Picking a crystal by its effective electron mass among crystals of space group Amm2

The goal: among 11 crystals of space group Amm2, find an effective electron mass of 0.35 mₑ. Within 0.02 mₑ is fine. The effective electron mass comes from r2SCAN, run in VASP 6.6.1, candidate by candidate. Earlier calculations gave the minimum direct gap for every candidate. The table lists them.

\begin{tabular}{lr}
\hline
candidate & minimum direct gap (eV) \\
\hline
AlGaIn6S8 & 1.124 \\
HfGeO4 & 5.055 \\
ZrHfGe2O6 & 3.378 \\
VIn2PO8 & 3.685 \\
GaIn3P4 & 0.970 \\
MgSiSb2O8 & 1.781 \\
Mg2Cd2TeSeS2 & 1.640 \\
ZrSnPb2O6 & 2.962 \\
AlGaIn2AsP3 & 1.151 \\
Al5GaN6 & 3.425 \\
AlGa2In3N6 & 1.677 \\
\hline
\end{tabular}

Earlier results for crystals of space group Amm2 show a pattern. Those with a larger minimum direct gap mostly have a larger effective electron mass. We use that to pick the next candidate.

The first run is AlGaIn2AsP3, and it gives 0.12 mₑ. Too low. So next we want a larger minimum direct gap. That's ZrSnPb2O6, at 2.962 eV. It gives 0.47 mₑ. The value is too high, so we move to a smaller minimum direct gap. We take MgSiSb2O8 (1.781 eV) and get 0.34 mₑ. That is close enough to 0.35 mₑ. We are done after three runs.